## Finding the right biaxial strain in the (001) plane for the volume per atom of FeNiPdPt (Pmmm)

We looked for the biaxial strain in the (001) plane that brings the volume per atom of FeNiPdPt (Pmmm) to 13.83 Å³, with a tolerance of 0.02 Å³, using MACE-MPA-0 in MACE. The runs were limited to 0, +1, +2 and +3 %, so no other settings were available to us.

The run at 0 % comes out at 13.70 Å³.

Our current value is too low. From physics we expect that stretching a crystal usually gives it more volume. Following that, we chose +1 %, and it gave 13.83 Å³. This meets the target of 13.83 Å³ within the tolerance, which ends the search.